## Screening films with (100) faces for a target minimum direct gap

Among 14 films with (100) faces, the one with a minimum direct gap of 1.12 eV, within 0.10 eV, was sought by calculating one candidate after another with PBE in VASP.

Known from earlier work, the mean nearest-neighbour distance of each candidate appears in the table below.

```
candidate        crystal structure                   film  mean nearest-neighbour distance (Å)
ZrHfS4(100)                  I-4m2                  5.1 Å                                2.425
Al4GaAs2P3(100)               Imm2                  5.9 Å                                2.382
Al3AsP2(100)                Pmn2_1                  7.9 Å                                2.367
Sr4Bi2O(100)                I4/mmm                 10.1 Å                                2.888
HfSnO4(100)                   Cmmm                 13.7 Å                                2.040
LiC(100)                      Immm                  9.1 Å                                1.716
TiO2(100)                     Pbcn                  6.9 Å                                1.847
Mg3Br4F2(100)               I4/mmm                 15.7 Å                                2.282
CdSb2(100)                  Pna2_1                 22.7 Å                                2.836
HfTiO4(100)                P-42_1m                  9.5 Å                                1.898
Al2SbAs(100)                 P-4m2                 19.1 Å                                2.558
Mg5Te2S3(100)                I-4m2                  4.3 Å                                2.490
SnSiO4(100)                      –  9 Å, O at the surface                                1.767
Al3As2N(100)                 I-4m2                  3.8 Å                                2.135
```

For films with (100) faces, previous results indicate that the minimum direct gap is mostly smaller when the mean nearest-neighbour distance is larger, and the search made use of this. The first candidate is Mg3Br4F2(100), whose minimum direct gap comes out as 3.48 eV. Being too high, the result leads to Sr4Bi2O(100), a candidate with a larger mean nearest-neighbour distance of 2.888 Å. Its calculation gives 0.16 eV. A straight line through the last two results puts the target at a mean nearest-neighbour distance of about 2.713 Å. Of the candidates left, CdSb2(100) comes nearest, at 2.836 Å, and it gives 0.68 eV. To raise the value, the search moves to a smaller mean nearest-neighbour distance and takes Al2SbAs(100) (2.558 Å), which gives 1.15 eV. This crystal meets the target within the tolerance and ends the search.